Screening crystals of two elements for a target bulk modulus

This search covers 9 crystals of two elements, and the aim is a bulk modulus of 192.3 GPa within 6.0 GPa. Candidates are calculated one by one with optB88-vdW in CP2K.

The table below lists the mean nearest-neighbour distance for each candidate, taken from earlier calculations.

| candidate | structure | mean nearest-neighbour distance (Å) |
|---|---|---|
| PbSe | rock salt | 3.14 |
| SiC | R-3m | 1.77 |
| NbMo3 | P4/mmm | 2.77 |
| AlSb | zinc blende | 2.70 |
| TaAs | rock salt | 2.64 |
| HfSe2 | P6_3/mmc | 2.71 |
| InN | wurtzite | 2.19 |
| PdTe | rock salt | 2.83 |
| GaN | wurtzite | 1.97 |

Guiding the choice is a trend seen in earlier results for crystals of two elements, where a larger mean nearest-neighbour distance mostly goes with a lower bulk modulus.

1. First in line is GaN, whose bulk modulus is 170.1 GPa.
2. With the result too low, SiC is chosen for its smaller mean nearest-neighbour distance of 1.77 Å. It yields 188.7 GPa.

Thus the crystal being looked for is found after two runs.